# Finding a wanted minimum direct gap among crystals of four elements

This section searches 12 crystals of four elements for a crystal with a minimum direct gap of 4.66 eV, allowing a deviation of 0.30 eV. Calculations with HSE06@PBE in GPAW 26.7.0 are carried out for one candidate after another. The atomic positions and cell shapes were optimized in advance with another method, PBE.

Before the search, the mean atomic mass of all candidates is known. The values are given below.

```
candidate,mean atomic mass (u)
Li2TaNbO6 (R-3),38
CsRbGeF6 (P3m1),45
Ba2MgB6O12 (R-3),26
CaZnIN (R3m),62
Cs2Pb2I3Br3 (Pmm2),130
Al2GaBAs4 (Cm),54
Bi2Sb2Te5Se (Pm),138
Ba2Hf3PbO9 (P4/mmm),77
LuY2ClO4 (P4/mmm),57
Cs2SnICl5 (I4mm),77
KAs4BrO6 (P6/mmm),43
NaLaTeSe (R3m),92
```

Earlier results for crystals of four elements show that those with a higher mean atomic mass mostly have a smaller minimum direct gap. This guides the choice of candidates.

Starting with CaZnIN, the search obtains a minimum direct gap of 0.92 eV. This is too low, so the next candidate should have a lower mean atomic mass: Ba2MgB6O12, with 26 u. It gives 7.26 eV. From the last two results, a linear estimate puts the target at a mean atomic mass of about 41 u. The best match among the remaining candidates is KAs4BrO6, with 43 u. It gives 4.25 eV. Drawing a straight line through the two most recent results points to a mean atomic mass near 41 u. Among the crystals left, Li2TaNbO6, at 38 u, is nearest, and its result is 4.84 eV. That result is within the tolerance, so this is the crystal that was sought.